Question: at which biaxial strain in the (0001) plane does the minimum direct gap of GaP (wurtzite) reach 1.281 eV, within 0.010 eV? We answer this with PBE calculations in VASP. Runs are only possible at -1.5, -1, -0.5 and 0 %.

The first run, at −0.5 %, gives 1.372 eV. Too high so far. We do not yet know which way to move, so we test −1 %. This gives 1.456 eV. From a linear estimate, the target lies at about +0.04 %. We pick 0 %, the nearest available setting, and get 1.288 eV. That is within the tolerance of the target. The search ends here.